# Finding the strain along [11-20] under uniaxial stress that gives CoPd (WC type) the wanted uniaxial stress

For CoPd (WC type), the uniaxial stress should come to 2.60 GPa, within 0.60 GPa, and the task is to find the strain along [11-20] under uniaxial stress that does this. Calculations are made with PBEsol in VASP. The calculations can be set up at -2.4, -1.2, +1.2 and +2.4 %, and at no other settings.

I start at +2.4 %, which gives 4.94 GPa. So far the result is too high. It is known that more stretching needs more tensile stress. That points to -1.2 % as the next setting, and it gives -3.13 GPa. A straight line through the last two runs reaches the target at about +1.4 %. The nearest available setting is +1.2 %, which gives 2.69 GPa. This meets the target of 2.60 GPa within the tolerance, which ends the search.